Among 11 films with (10-10) faces, one is sought whose electron affinity equals 4.53 eV to within 0.06 eV. Calculations with PBEsol in SIESTA are made for a single candidate at a time.

The candidates and their mean nearest-neighbour distance, as obtained in earlier calculations, are tabulated below.

| candidate | crystal structure | film | mean nearest-neighbour distance (Å) |
|---|---|---|---|
| KMgSb(10-10) | P6_3mc | 8.3 Å | 2.965 |
| Mg2ZnO3(10-10) | P-3m1 | 7.8 Å | 1.974 |
| LaCl3(10-10) | P6_3/m | 13.2 Å | 2.904 |
| SrLi4P2(10-10) | R-3m | 6.1 Å | 2.487 |
| AlP(10-10) | wurtzite | 16.8 Å | 2.354 |
| K2Sn2SbAs(10-10) | – | 7 Å, Sb at the surface | 2.925 |
| KSnAs(10-10) | – | 7 Å, As at the surface | 2.859 |
| K2Sn2AsP(10-10) | – | 7 Å, P at the surface | 2.816 |
| GaAs(10-10) | wurtzite | 13.7 Å | 2.446 |
| InN(10-10) | wurtzite | 6.2 Å | 2.088 |
| Zn3Te2Se(10-10) | – | 11 Å, Se at the surface | 2.527 |

In earlier work on films with (10-10) faces, those with a larger mean nearest-neighbour distance were mostly found to have a smaller electron affinity. Candidates are picked with this in mind.

1. K2Sn2SbAs(10-10) is taken first, and its electron affinity is 2.77 eV.
2. The value falls short of the target, so the next candidate should have a smaller mean nearest-neighbour distance. InN(10-10), at 2.088 Å, gives 4.54 eV.

With this the search is complete after two runs: this is the crystal required.